Matching a target maximum zone-centre phonon frequency without LO shift within a set of crystals that contain nitrogen

This section searches 8 crystals that contain nitrogen for a maximum zone-centre phonon frequency without LO shift of 634.33 cm⁻¹ within 10.00 cm⁻¹. Each candidate is calculated in turn with MS2 in VASP.

For each candidate, the mean nearest-neighbour distance is already known from earlier calculations:

| candidate | structure | mean nearest-neighbour distance (Å) |
|---|---|---|
| ScInN2 | P4/mmm | 2.29 |
| InN | rock salt | 2.32 |
| ScN | zinc blende | 2.12 |
| Li2ZrN2 | P-3m1 | 2.11 |
| InN | wurtzite | 2.16 |
| ScN | rock salt | 2.25 |
| Li2HfN2 | P-3m1 | 2.09 |
| GaN | wurtzite | 1.94 |

The choice follows a trend from earlier results for crystals that contain nitrogen: where the mean nearest-neighbour distance is larger, the maximum zone-centre phonon frequency without LO shift is mostly lower.

1. The first candidate is ScN (zinc blende), and its maximum zone-centre phonon frequency without LO shift comes out as 507.11 cm⁻¹.
2. The result is too low. A smaller mean nearest-neighbour distance points to Li2HfN2, with 2.09 Å, and the calculation gives 657.70 cm⁻¹.
3. A straight line through the last two results crosses the target at a mean nearest-neighbour distance near 2.09 Å. We therefore calculate Li2ZrN2, whose mean nearest-neighbour distance of 2.11 Å is closest, and get 636.16 cm⁻¹.

With this value within the tolerance, the search has found its crystal after three runs.